Which of 11 films with (110) faces has an electron affinity of 2.4 eV, within 0.1 eV? To answer this, we run PBE calculations in VASP 6.6.1, one candidate at a time. From earlier calculations, I already know the band gap of every candidate:

```
candidate       crystal structure                     film  band gap (eV)
YSc2GaN4(110)                   –  10 Å, Ga at the surface          0.244
LiF(110)                rock salt                    7.2 Å          6.031
CsKSnCl6(110)               F-43m                   11.1 Å          2.682
BAs(110)              zinc blende                   11.9 Å          0.192
Mg2SO(110)                 P4/mmm                    4.9 Å          3.029
Rb2BrCl(110)               P4/mmm                   11.6 Å          3.855
LiBO2(110)                  I-42d                    4.5 Å          5.050
YSc2In2N5(110)               I4mm                    9.4 Å          0.356
SrCa2BiP(110)              P4/mmm                    6.1 Å          0.547
SiSe2(110)                  I-42d                   10.0 Å          1.947
HgTe(110)                       –   7 Å, Te at the surface          0.694
```

Earlier results show a trend for films with (110) faces. When their band gap is larger, their electron affinity is mostly smaller, so I let this guide the choice.

We start with LiBO2(110), whose electron affinity comes out at 1.1 eV. To raise the result, we look for a crystal with a smaller band gap. CsKSnCl6(110), at 2.682 eV, gives 4.6 eV. We fit a straight line to the last two results and obtain a band gap of about 4.170 eV for the target. The closest remaining candidate, Rb2BrCl(110) with 3.855 eV, gives 1.5 eV. A linear estimate from the last two results points to a band gap of about 3.514 eV. Mg2SO(110) comes closest among those left, with 3.029 eV, and gives 2.7 eV. For the target of 2.4 eV, the rule and the results so far narrow the band gap to the range between 3.029 eV and 3.855 eV. None of the remaining candidates lies in that range, so the search finds no crystal. Mg2SO(110)'s value of 2.7 eV is the closest I obtain.